This search concerns AlB2As3 (P-6m2) and its density. The target is 4.893 g/cm³, with a tolerance of 0.030 g/cm³. The setting to vary is the pressure, and the runs use PBE+D3(BJ) in the unnamed code. Calculations are available only at 0, 2, 4, 6 and 8 GPa.

A first calculation at 2 GPa yields 4.505 g/cm³. The last value was too low. It is known that pressure raises the density. We therefore try 6 GPa. With this setting the result is 4.771 g/cm³. A straight line through the two latest runs suggests about 7.8 GPa. The run is made at 8 GPa, the closest available setting. It gives 4.880 g/cm³. This is within the tolerance of the target. The search stops here.